The goal here is to find, among 12 crystals that contain lanthanum, a crystal with a density of states near the Fermi level of 1.333 states/eV per atom, within 0.040 states/eV per atom. Each candidate is calculated separately with LDA in PySCF. For the structure relaxation, PBEsol was used, which is not the method behind the values shown here.

We already have the mean atomic mass for all candidates, as listed below.

| candidate | mean atomic mass (u) |
|---|---|
| La2Ge (P6_3/mmc) | 116.8 |
| La2HgSi2Pb (Imm2) | 123.6 |
| LaC2 (I4/mmm) | 54.3 |
| LaB6 (Pm-3m) | 29.1 |
| LaIr3Si2 (P6/mmm) | 128.6 |
| La8Te (P-62m) | 137.7 |
| La8Se (P-62m) | 132.3 |
| LaZn3Si2 (P6/mmm) | 65.2 |
| LaTe (rock salt) | 133.3 |
| LaIrSi3 (I4mm) | 83.1 |
| LaIn3 (Cu3Au type) | 120.8 |
| La8S (P-62m) | 127.0 |

We can narrow the search with a trend seen in earlier results for crystals that contain lanthanum: those with a higher mean atomic mass mostly also have a higher density of states near the Fermi level.

The first candidate is LaZn3Si2, with a density of states near the Fermi level of 0.425 states/eV per atom. That is too low. Moving to a higher mean atomic mass, we take La8Se, whose mean atomic mass is 132.3 u. Its result is 1.328 states/eV per atom. That is close enough to 1.333 states/eV per atom, and the search among the crystals is complete.